## Determination of the strain along [100] under uniaxial stress at which Sr2TiMoO6 (I4/m) attains a target volume per atom

The question addressed was at which strain along [100] under uniaxial stress the volume per atom of Sr2TiMoO6 (I4/m) attains 12.283 Å³, within 0.010 Å³. It was answered by PBE calculations performed with VASP. The accessible settings are restricted to -4.5, -3, -1.5 and 0 %, and no runs are possible at any other value.

The search was started at 0 %. The result was 12.528 Å³. So far the result is too high. It is known that stretching a crystal usually gives it more volume. Accordingly, -3 % is chosen as the next setting, and 12.361 Å³ is obtained.

The last two results, joined by a straight line, place the target at about -4.4 %. At -4.5 %, the nearest setting available, 12.277 Å³ was obtained. The value of 12.277 Å³ at -4.5 % satisfies the target. The search was ended after three runs.

In the table below, each run described above is given in the order of execution.

```
strain (%)	volume per atom (Å³)
0	12.528
-3	12.361
-4.5	12.277
```